So for PdPt (R-3m), we're looking for the biaxial strain in the (0001) plane where the density comes out at 17.51 g/cm³, within 0.03 g/cm³. The runs are PBEsol, done in VASP. Runs are possible at -3, -2, -1 and 0 %. That's the full list.

We start at 0 %. That gives 16.99 g/cm³.

The last value was too low. We know stretching a crystal usually lowers its density. That tells us the side to search. -2 % is next, and it gives 17.31 g/cm³.

The straight line through the last two results reaches the target near -3.3 %. So next is -3 %, the closest we have. That gives 17.49 g/cm³.

Close enough to 17.51 g/cm³. We can stop.